**Band gap among crystals of space group I4_1/amd**

Out of 10 crystals of space group I4_1/amd, we want the one with a band gap of 0.99 eV, within 0.09 eV. Calculations use WC in FLEUR MaX-R8.1 and treat one candidate at a time. The crystal structures had been relaxed with PBEsol before these calculations.

The table lists the mean atomic mass of the candidates, which is known in advance.

| candidate | mean atomic mass (u) |
|---|---|
| AlAg | 67.43 |
| HfZnN2 | 67.97 |
| GeO2 | 34.88 |
| SiO2 | 20.03 |
| Bi | 208.98 |
| LiInO2 | 38.44 |
| SnO2 | 50.24 |
| Mg2NF | 20.40 |
| Sn | 118.71 |
| WMo | 139.90 |

For crystals of space group I4_1/amd, earlier results suggest a simple rule: a higher mean atomic mass usually means a smaller band gap. We let this rule steer the search.

Our first candidate, Sn, gives 0.00 eV. With the value too low, the next choice is HfZnN2, which has a lower mean atomic mass of 67.97 u and gives 1.00 eV. This is the crystal that meets the target of 0.99 eV, so the search is complete.